Among 10 films with (001) faces that contain phosphorus, we looked for a work function of 5.00 eV, within 0.04 eV. The work function was computed with PBEsol in Quantum ESPRESSO 7.5 for one candidate at a time. We list below the mean nearest-neighbour distance of each candidate. The values come from earlier calculations.

| candidate | crystal structure | film | mean nearest-neighbour distance (Å) |
|---|---|---|---|
| PtP2(001) | Pa-3 | 8.5 Å | 2.24 |
| LaP(001) | rock salt | 12.0 Å | 2.92 |
| SiP2(001) | Pa-3 | 8.5 Å | 2.21 |
| FeCoP(001) | Pnma | 9.7 Å | 2.17 |
| Co4AsP3(001) | – | 11 Å, As at the surface | 2.19 |
| YP(001) | rock salt | 16.8 Å | 2.77 |
| CoP(001) | – | 11 Å, P at the surface | 2.17 |
| SrSnP(001) | P4/nmm | 8.9 Å | 2.62 |
| ZrNbP(001) | Pnma | 12.4 Å | 2.57 |
| NbPS(001) | Immm | 11.9 Å | 2.44 |

Among films with (001) faces that contain phosphorus, a larger mean nearest-neighbour distance mostly goes with a smaller work function, according to earlier results. This trend guided the search. The first calculation, for LaP(001), gives 3.70 eV. The result falls short of the target. SiP2(001), with its smaller mean nearest-neighbour distance of 2.21 Å, gives 4.98 eV. This is the crystal that was sought.